### Finding a crystal with a chosen surface energy among films that contain rhodium

Among 14 films that contain rhodium, one is sought whose surface energy is 2.201 J/m² within 0.040 J/m². Calculations with PBE in VASP are run on one candidate after another. Earlier calculations give the mean nearest-neighbour distance for each candidate:

\begin{tabular}{lrrr}
\hline
candidate & crystal structure & film & mean nearest-neighbour distance (Å) \\
\hline
Fe2CoRh(001) & Cmcm & 8.3 Å & 2.455 \\
CuRh(11-20) & WC type & 6.7 Å & 2.549 \\
RhRe(110) & P4/mmm & 3.8 Å & 2.487 \\
Zr2Rh2BiSb(11-20) & R3m & 4.5 Å & 2.568 \\
FeRh(110) & CsCl type & 12.8 Å & 2.572 \\
RhIrO4(010) & Cmmm & 12.9 Å & 1.970 \\
HfRh3(111) & Cu3Au type & 9.1 Å & 2.699 \\
Rh2S3(0001) & R-3c & 10.6 Å & 2.295 \\
Co2Rh(11-20) & CdI2 type & 6.5 Å & 2.424 \\
CoRhAs(010) & Pnma & 3.8 Å & 2.421 \\
RhIr(110) & Pmmm & 8.9 Å & 2.690 \\
FeRh2Sb(100) & I4/mmm & 8.1 Å & 2.642 \\
Al2CoRh(110) & P4/mmm & 4.2 Å & 2.474 \\
RhAgO2(11-20) & R-3m & 4.7 Å & 2.023 \\
\hline
\end{tabular}

The choice is guided by earlier results for films that contain rhodium. There, crystals with a larger mean nearest-neighbour distance mostly had a higher surface energy.

1. First up is FeRh(110), with a surface energy of 1.896 J/m².
2. That is too low, so next is a crystal with a larger mean nearest-neighbour distance. This is RhIr(110), at 2.690 Å, and it gives 2.181 J/m².

That matches 2.201 J/m² within the tolerance, so this is our crystal.